Finding the share of Ga replaced by Sn at which AlGa2N3 (Imm2) reaches the wanted lattice parameter c

The task is to find the share of Ga replaced by Sn giving AlGa2N3 (Imm2) a lattice parameter c of 4.4817 Å, to within 0.0050 Å. Runs are done with r2SCAN in the unnamed code. Only the settings 0, 5.56, 10 and 25 % are available for runs.

The first run, at 25 %, gives 4.5511 Å. Since the first run, at an extreme setting, came out too high, settings on only one side are left. Next: 10 %, giving 4.4977 Å. A linear estimate from the last two runs puts the target near 5.5 %. We run at 5.56 %, the closest available setting, and get 4.4789 Å. This meets the target: 5.56 %, with 4.4789 Å, after three runs.